**Finding a chosen formation energy among crystals of space group I-42m**

Using MACE with MACE-MPA-0, candidates among 15 crystals of space group I-42m are calculated one by one until one has a formation energy of -0.6713 eV/atom, within 0.1000 eV/atom. The table below gives the volume per atom of the candidates as found in earlier calculations.

| candidate | volume per atom (Å³) |
|---|---|
| MgAu2GeS4 | 22.562 |
| Cu3BiTe4 | 29.491 |
| CaZn3O4 | 13.602 |
| SrHfAl2O6 | 10.406 |
| LaLuSc2O6 | 12.802 |
| ZrHf2TiO8 | 11.223 |
| HfTiNb2O8 | 10.981 |
| LiMg2InS4 | 23.228 |
| ZrHf3O8 | 11.405 |
| Zr2HfSnO8 | 11.698 |
| Mg2ZnCdSe4 | 26.959 |
| KYNb2O6 | 12.935 |
| Li2ZnSnS4 | 21.661 |
| CsYSn2O6 | 14.010 |
| BeCdSn2As4 | 25.732 |

Among crystals of space group I-42m, a larger volume per atom mostly goes with a higher formation energy, according to earlier results. The choice follows this. The first calculation, for Cu3BiTe4, gives -0.0839 eV/atom. The result is above target. Next comes BeCdSn2As4, whose volume per atom is smaller at 25.732 Å³, and it gives -0.1421 eV/atom. Since the value is too high, a crystal with a smaller volume per atom is chosen next. This is LiMg2InS4, with 23.228 Å³, and it gives -1.1887 eV/atom. Closest so far: LiMg2InS4, at -1.1887 eV/atom. The search rule and the results point to a volume per atom from 23.228 Å³ to 25.732 Å³ for the wanted crystal, and no untried candidate has one in that range. Search closed after three runs with no crystal found.